One candidate at a time, the electron affinity is calculated with PBEsol in VASP 6.6.1 until one of 10 films with (11-20) faces gives 2.993 eV within 0.060 eV. Band gap of each candidate, from earlier calculations:

```
candidate	crystal structure	film	band gap (eV)
SiSn(11-20)	wurtzite	8.4 Å, H-capped	1.468
Hf2AgN3(11-20)	R-3m	4.9 Å	0.214
PbHCl(11-20)	P6_3/mmc	3.9 Å	1.084
Ga2In2AsP2N(11-20)	–	8 Å, N at the surface	0.957
SrZn2SbAs(11-20)	P3m1	4.3 Å	1.409
Si2Ge3Sn(11-20)	P3m1	4.0 Å, H-capped	1.957
InAlN2(11-20)	P3m1	6.6 Å	1.164
Cd2Si2SbP3(11-20)	–	8 Å, Sb at the surface	0.396
Ge5Sn(11-20)	P3m1	4.1 Å, H-capped	1.649
BaCaF4(11-20)	R-3m	6.2 Å	5.373
```

Guide for the search: in films with (11-20) faces, earlier results pair a larger band gap mostly with a smaller electron affinity.

1. Run 1: Ge5Sn(11-20). Result 3.248 eV.
2. The result is too high. The next candidate is Si2Ge3Sn(11-20), with a larger band gap of 1.957 eV. It gives 2.998 eV.

This crystal is the one sought. Search complete.